The question is at which pressure the mean nearest-neighbour distance of GeSn2C3 (P3m1) reaches 1.9724 Å, to within 0.0010 Å. Calculations with VASP at the rev-vdW-DF2 level are used to answer it. Calculations are, however, available only at 0, 2, 4, 6 and 8 GPa, so the answer must be drawn from these settings alone.

At 0 GPa, the calculation yields 1.9841 Å. Because pressure usually brings the atoms closer together, a value that is too high indicates which side of the range to explore. The next run, at 2 GPa, yields 1.9779 Å. Taking the last two results to lie on a straight line gives an estimate of about 3.8 GPa, and the run is made at the nearest available setting, 4 GPa. It gives 1.9723 Å. The target of 1.9724 Å is thereby met to within the tolerance, and the search stops here.